Selecting one of the crystals that contain rubidium by its minimum direct gap

Which of 11 crystals that contain rubidium has a minimum direct gap of 1.579 eV, within 0.100 eV? The minimum direct gap is calculated for one candidate at a time with PBE in VASP 6.6.1.

The formation energy of every candidate is known from earlier calculations and listed below.

| candidate | structure | formation energy (eV/atom) |
|---|---|---|
| RbLiNb2O6 | R32 | -2.4436 |
| RbLiTa2O6 | Pmm2 | -2.6241 |
| RbLaTi2O6 | P4/mmm | -3.0200 |
| RbBr | CsCl type | -1.7837 |
| Rb4PdPtF12 | R-3m | -2.1539 |
| Rb3Sb | Fm-3m | -0.3344 |
| Cs3Rb3Br2O2 | Fmmm | -1.2955 |
| CsRbSnBr2Cl4 | I-4m2 | -1.4627 |
| Cs2Rb2Se3S3 | Cm | -0.8188 |
| RbScO2 | P6_3/mmc | -2.6658 |
| Rb3NbTe4 | I-42m | -0.7294 |

The choice follows a trend from earlier results for crystals that contain rubidium: where the formation energy is higher, the minimum direct gap is mostly smaller.

The first calculation, for Cs3Rb3Br2O2, gives a minimum direct gap of 0.265 eV. To raise the value, the next choice has a lower formation energy: RbLiNb2O6, with -2.4436 eV/atom, giving 1.716 eV. A straight line through the two latest results reaches the target at a formation energy near -2.3352 eV/atom. Rb4PdPtF12 has the closest formation energy of the remaining crystals, -2.1539 eV/atom, and yields 1.639 eV. This crystal is the one that was looked for, so the search ends after three runs.